Using CHGNet 0.3.0 in the chgnet package, we calculate the density of one candidate after another from 12 crystals that contain silicon until one comes within 0.300 g/cm³ of 9.717 g/cm³.

The mean atomic mass of each candidate is known already. The values are these:

```
candidate	structure	mean atomic mass (u)
Ti3Co3Si2Ge	P-6	49.9
Si2C3	I-4m2	18.4
Si3Ge5	P3m1	55.9
LiSiNO	Pca2_1	16.3
NbFeCoSi	F-43m	58.9
NdRh2Si2	I4/mmm	81.2
W3MoSi5Ge3	Cm	83.8
NiPtSi2	Pmc2_1	77.5
TiZnNi3SiO8	R3m	31.8
HfWSi2O8	Pm	45.5
SiO2	Pccn	20.0
Fe2Si	P-3m1	46.6
```

Within crystals that contain silicon, earlier calculations suggest that a higher mean atomic mass usually comes with a higher density. That tendency guides which candidate is tried next.

1. For the first candidate, SiO2, the density comes out at 2.373 g/cm³.
2. That is too low, so the next candidate is a crystal with a higher mean atomic mass: NdRh2Si2, whose mean atomic mass is 81.2 u. It gives 7.848 g/cm³.
3. The result is below the target. We therefore move to a higher mean atomic mass and take W3MoSi5Ge3 (83.8 u), which gives 9.592 g/cm³.

That matches the target, 9.717 g/cm³, and the search ends here.